### SiC (R3m): adjusting biaxial strain in the (0001) plane to reach a set mean nearest-neighbour distance

We looked for the biaxial strain in the (0001) plane at which SiC (R3m) has a mean nearest-neighbour distance of 1.8722 Å, to within 0.0006 Å, using Tersoff in LAMMPS. Only the settings -1, 0, +1 and +2 % were available for the runs.

At 0 %, the first calculation gave 1.8711 Å. Because stretching a crystal usually moves its atoms apart and the last result was too low, the next setting followed directly: +2 %. Its run gave 1.8768 Å.

The target was bracketed by 0 % and +2 %. We ran +1 % next, between the two, and obtained 1.8740 Å. The search ended without a match. The target of 1.8722 Å lay between the results for 0 % and +1 %, which are adjacent settings, yet both missed the tolerance. 0 % came closest at 1.8711 Å. Linear interpolation put the target at about +0.4 %.